### Biaxial strain in the (110) plane as a control of the volume per atom in AlCuS2 (I-42d)

The aim is the biaxial strain in the (110) plane that brings the volume per atom of AlCuS2 (I-42d) to 17.4 Å³ within 0.1 Å³. The calculations use PBEsol in the unnamed code. Calculations are available only at -3, -1.5, 0, +1.5 and +3 %.

We begin at 0 %, which gives 18.0 Å³. The value so far is too high. Since stretching a crystal usually gives it more volume, the next run used −1.5 %, which gave 17.7 Å³. A straight line through the last two runs reaches the target at about −3.0 %. The nearest available setting, −3 %, gives 17.4 Å³. The target of 17.4 Å³ is thus met within the tolerance, and the search stops here.